Which biaxial strain in its plane gives WMoO6 (single layer) the band gap we want?

For WMoO6 (single layer), the aim is a band gap of 3.33 eV, within 0.02 eV. The question is what biaxial strain in its plane gets there, and HSE06@PBE calculations in GPAW answer it. These values rest on structures that had already been relaxed with a different method, PBEsol. Runs are possible at 0, +0.8, +1.6 and +2.4 %, and at no other settings.

At 0 %, the starting point, the result is 3.07 eV. With the first run at a limit of the range and its value too low, the remaining candidates all lie on one side. Trying +0.8 % next gives 3.19 eV. A straight line through the last two runs reaches the target at about +1.73 %. The nearest available setting is +1.6 %, which gives 3.32 eV. This lands close enough to the target of 3.33 eV, and the search stops there.